**Searching crystals of space group P6_3/m for a target volume per atom**

For 10 crystals of space group P6_3/m, a volume per atom of 32.8 Å³ is sought, within 0.6 Å³. One candidate at a time is calculated, using r2SCAN in VASP. Known values of mean atomic mass are given for all candidates in the following table.

| candidate | mean atomic mass (u) |
|---|---|
| SiSb2O7 | 38 |
| LaCl3 | 61 |
| Si3As4 | 55 |
| BCl3 | 29 |
| Sr3CrN3 | 51 |
| Ge3P4 | 49 |
| YCl3 | 49 |
| Sn3As4 | 94 |
| SiAs2O7 | 29 |
| SiP2O7 | 20 |

Among crystals of space group P6_3/m, a higher mean atomic mass has mostly been found together with a larger volume per atom. The choice of candidates is guided by this. First, SiAs2O7 is calculated. The result is 12.9 Å³. The result is too low. A higher mean atomic mass is therefore sought. Sn3As4 is chosen (94 u), and it gives 32.9 Å³. The target of 32.8 Å³ is met by this crystal. The search stops here.